For SnO2 (rutile), we search for the thickness of a film with (100) faces that gives a minimum direct gap of 1.62 eV within 0.02 eV, using PBEsol in VASP 6.6.1. Runs exist only at the following settings: 4.8, 7.2, 9.5 and 11.9 Å.

A first run at 4.8 Å returns 1.98 eV. A value that is too high at the outermost setting leaves only one direction open. The search therefore tries 9.5 Å next and obtains 1.63 eV. The target, 1.62 eV, is reached within the tolerance, and the search stops.